Among 12 crystals that contain platinum, we search for one with a transverse speed of sound of 2.45 km/s, within 0.04 km/s, calculating each candidate in turn with MACE-MPA-0 in MACE.

From earlier calculations, the volume per atom of each candidate is known. The values are as follows.

| candidate | structure | volume per atom (Å³) |
|---|---|---|
| YPtSn2 | P4/mmm | 22.3 |
| Pt2PbO3 | Cmmm | 16.0 |
| Fe2CoPt | P-6m2 | 13.1 |
| NiPt3Si3Ge | Pm | 14.9 |
| PtPb | NiAs type | 23.0 |
| Ni4PtGe | P-6m2 | 12.4 |
| FePt3 | Cu3Au type | 15.0 |
| FeNiPt | Imm2 | 13.1 |
| Ni2Pt2SiGe3 | Pm | 15.0 |
| Fe5NiPt2 | Cmmm | 13.0 |
| Ga2Pd5Pt | I4/mmm | 15.3 |
| Fe3Co2Ni6Pt | Pm | 11.7 |

Earlier results for crystals that contain platinum show that those with a larger volume per atom mostly have a lower transverse speed of sound. This trend guides the choice of candidates.

1. For FeNiPt, the first candidate, the calculation returns 2.57 km/s.
2. Too high. We turn to NiPt3Si3Ge, whose volume per atom is larger at 14.9 Å³, and obtain 2.43 km/s.

This is the crystal the search is after, found after two runs.